The question here is at which biaxial strain in the (0001) plane the density of GeC (wurtzite) reaches 5.792 g/cm³, within 0.010 g/cm³. I answer it with calculations using GFN1-xTB in tblite. The setup allows runs at -2.25, -1.5, -0.75 and 0 %, with no settings in between or beyond these.

The run at 0 % comes out at 5.654 g/cm³. The value so far is too low. Since stretching a crystal usually lowers its density, the next run moves to -0.75 %, which gives 5.725 g/cm³.

Linearly, the last two runs point to about -1.46 %. The run at -1.5 %, as close as the settings allow, gives 5.797 g/cm³. That meets the target: at -1.5 % the value is 5.797 g/cm³, close enough to 5.792 g/cm³. The search took three runs.